## Which biaxial strain in the (001) plane gives Zr2HfNbN4 (Cmmm) the wanted volume per atom

The task was to set the biaxial strain in the (001) plane so that Zr2HfNbN4 (Cmmm) had a volume per atom of 11.47 Å³, within 0.02 Å³. Calculations with PBEsol in VASP answered it. The available settings were 0, +0.75, +1.5 and +2.25 %. No others could be used.

First we tried 0 %. That gave 11.36 Å³. So far the result was too low. It is known that stretching a crystal usually gives it more volume. That pointed to +1.5 % as the next setting. The run gave 11.58 Å³. The linear estimate from the last two runs was about +0.75 %. The nearest setting we could use was +0.75 %. There the value was 11.47 Å³. The result was close enough to the target of 11.47 Å³. The search ended after three runs.

For reference, every run is listed below in the order it was made.

```
strain (%)  volume per atom (Å³)
0                          11.36
1.5                        11.58
0.75                       11.47
```